This section determines, by LDA calculations in GPAW, the strain along [0001] under uniaxial stress that brings the density of MoSeS (P-3m1) to 6.251 g/cm³ within 0.010 g/cm³. Only the settings 0, +1.5, +3 and +4.5 % can be computed.

Run 1: at +4.5 %, result 6.077 g/cm³. The current result is too low, and stretching a crystal usually lowers its density. The search therefore moves to +1.5 %. Result: 6.247 g/cm³. The deviation from 6.251 g/cm³ is within the tolerance. The search is complete after two runs.